Searching crystals that contain copper for one with the wanted maximum zone-centre phonon frequency without LO shift

To find a crystal with a maximum zone-centre phonon frequency without LO shift of 225.8 cm⁻¹ (within 20.0 cm⁻¹) among 11 crystals that contain copper, I ran SevenNet-0 calculations in SevenNet, one candidate after another.

The candidates' mean nearest-neighbour distances, from calculations done earlier, are set out in this table:

```
candidate   structure  mean nearest-neighbour distance (Å)
CeZnCuO4         I4mm                               2.0430
CoCu        NiAs type                               2.4927
Ni3Cu5           P2/m                               2.5006
ZnCu2SiO4       P-3m1                               1.8639
YCu         CsCl type                               3.0120
Na2CuSbO4       P-6m2                               2.0735
Mg2Cu2CO          R3m                               2.1276
CeCdCuO4         I4mm                               2.1301
Hf2AlCu          P3m1                               2.7055
Na2CuGe2O6     P2_1/c                               1.8681
Fe8Ni3Cu        P-3m1                               2.5158
```

For crystals that contain copper, previous results suggest that where the mean nearest-neighbour distance is larger, the maximum zone-centre phonon frequency without LO shift is mostly lower. I let that guide the search.

I started with ZnCu2SiO4, which came out at 731.6 cm⁻¹. That is too high, so the next candidate had a larger mean nearest-neighbour distance: Fe8Ni3Cu, at 2.5158 Å. It gave 292.6 cm⁻¹. A straight line through the last two results puts the target at a mean nearest-neighbour distance of about 2.6150 Å. Of those left, Hf2AlCu comes nearest with 2.7055 Å, and it gave 269.6 cm⁻¹. Being above the target, this pointed towards a larger mean nearest-neighbour distance, so I took YCu next, with a mean nearest-neighbour distance of 3.0120 Å, and got 99.8 cm⁻¹. No luck, I'm sorry to say. The search is done, and whilst the results and the guiding rule suggest a mean nearest-neighbour distance somewhere from 2.7055 Å to 3.0120 Å, there isn't an untried candidate within those bounds. Of everything tested, Hf2AlCu came nearest, at 269.6 cm⁻¹.